The pressure at which the mean nearest-neighbour distance of SiSnSbN (P3m1) attains 2.0658 Å, within 0.0020 Å, was located by means of LDA calculations in CP2K. Runs are available at 0, 2, 4 and 6 GPa and at no other settings.

An initial calculation at 0 GPa returned 2.0884 Å. The value obtained so far was too high. Since pressure usually brings the atoms closer together, the next run used 4 GPa, which gave 2.0652 Å.

With this value inside the tolerance, the search was concluded. An interpolation between the runs indicates that 2.0658 Å itself would be obtained at roughly 3.90 GPa.